Among 11 crystals that contain zirconium, which one has an effective electron mass of 0.64 mₑ, within 0.04 mₑ? Calculations with revPBE in SIESTA check one candidate at a time. Before these calculations, the structures were relaxed with PBE. Earlier calculations give the band gap of each candidate. The table lists them.

```
candidate,structure,band gap (eV)
ZrHfO4,P2_1,3.69
ZrHf2SnO8,I-42m,3.62
SrCaZr2O6,P4/mmm,3.27
La4Zr3HfO14,R-3m,4.09
La2Zr2O7,Fd-3m,4.04
ZrHf3O8,P-1,4.41
LiZr2BiO6,P4/mmm,1.88
ZrHf3O8,P1,3.86
Zr2PtSnS8,C2/c,0.69
ZrHfSn2O8,I-4,3.00
Zr3HfO8,P1,3.66
```

We choose by band gap. For crystals that contain zirconium, a larger band gap has mostly gone with a larger effective electron mass.

Start with ZrHf3O8 (P-1). The result is 0.95 mₑ. The result is above the target. We pick a crystal with a smaller band gap. This is ZrHf2SnO8, at 3.62 eV. It gives 0.93 mₑ. That is too high. So a crystal with a smaller band gap is next: ZrHfSn2O8, with 3.00 eV. It gives 0.43 mₑ. Linear estimate for the band gap: about 3.26 eV. Nearest remaining candidate: SrCaZr2O6, with 3.27 eV. Result: 0.52 mₑ. Step back over the results. The rule and the values so far bound the band gap from 3.27 eV to 3.62 eV. No untried candidate fits inside these bounds. Best value reached: 0.52 mₑ, for SrCaZr2O6. Runs made in total: four runs.